For Ge3Sn (P-4m2), the question was at which strain along [110] under uniaxial stress its uniaxial stress would equal 1.4 GPa, within 0.1 GPa. It was answered with PET-OMAD-S calculations run in UPET. Only -2.4, -1.2, +1.2 and +2.4 % were available as settings for the runs.

The first calculation was done at −1.2 % and gave −0.6 GPa.

The last value was too low. The next setting, +2.4 %, was taken from the side indicated by the fact that more stretching needs more tensile stress, and the run gave 1.4 GPa. That value was close enough to 1.4 GPa, and the search stopped there, having taken two runs.